## Strain along [0001] under uniaxial stress at which HfB2 (P6/mmm) attains the wanted transverse strain

The strain along [0001] under uniaxial stress at which the transverse strain of HfB2 (P6/mmm) reaches 0.18 % within 0.03 % is sought. It is determined by MACE-MPA-0 calculations with MACE. Calculations can be carried out only at -1.6, -0.8, +0.8 and +1.6 %.

Starting at -1.6 %, the result is 0.34 %. It is known that a crystal that is stretched in one direction usually shrinks across it. With the current value too high, +0.8 % was therefore chosen next, and -0.16 % was obtained.

Linear estimation from the last two runs gives about -0.83 %. The run is made at -0.8 %, the closest available, with the result 0.17 %. This result lies within the tolerance of the target value, so no further runs were made.